The aim is to find, among 15 crystals of four elements, one with a mean nearest-neighbour distance of 2.1557 Å within 0.0300 Å. Candidates are calculated one after the other with PBEsol in VASP 6.6.1. The table below gives the known mean atomic mass of every candidate.

| candidate | mean atomic mass (u) |
|---|---|
| Y2WSiO8 (I-4) | 43.14 |
| CaCrMoO6 (P312) | 31.56 |
| V2NiRuSi2 (R3m) | 52.97 |
| NaSc2FeO6 (R-3) | 26.47 |
| ZrTiNbN3 (P3m1) | 45.67 |
| Al3GaIn3As7 (R3m) | 72.83 |
| CdSnPbTe3 (Cm) | 136.85 |
| Al2Ga3Sb2As3 (R3m) | 73.14 |
| Fe2CoCuB4 (Imm2) | 34.68 |
| CaHf2PbO6 (P4/mmm) | 70.03 |
| TaGeP2Cl (Ima2) | 70.20 |
| Ti2NbWO8 (C222) | 41.71 |
| ZrTi3Si3Ge (Pm) | 48.96 |
| AlB2P2N (Imm2) | 20.76 |
| In3B2As3P2 (R3m) | 65.28 |

The choice is guided by earlier results for crystals of four elements, in which a higher mean atomic mass mostly coincides with a larger mean nearest-neighbour distance.

The search begins with NaSc2FeO6. Its mean nearest-neighbour distance is 1.9372 Å.

The result falls short of the target. The next candidate therefore has a higher mean atomic mass: ZrTiNbN3 (45.67 u), which gives 2.1712 Å.

With a result inside the tolerance, this is the crystal sought, found after two runs.